### Finding the share of Te replaced by Se that gives Te (Pm-3m) the wanted mean nearest-neighbour distance

Goal: the share of Te replaced by Se that brings the mean nearest-neighbour distance of Te (Pm-3m) to 3.15 Å, within 0.02 Å. Each run is a calculation with PET-OMAD-S in UPET. The setup allows runs at 0, 37.5, 62.5, 87.5 and 100 %, with no settings in between or beyond these.

First run: at 100 %, the value is 2.78 Å. The value from the first run, taken at an end of the range, was too low. The settings left to try all lie on the same side of it. Of these, 62.5 % is next, with a result of 2.93 Å. From the last two runs, a linear estimate gives 8 %. The closest setting available is 0 %, and it gives 3.15 Å. The target of 3.15 Å is now met within the tolerance, so the search ends after three runs.

Below is the full list of these runs, in the order in which they were run.

```
share replaced (%)  mean nearest-neighbour distance (Å)
100                                                2.78
62.5                                               2.93
0                                                  3.15
```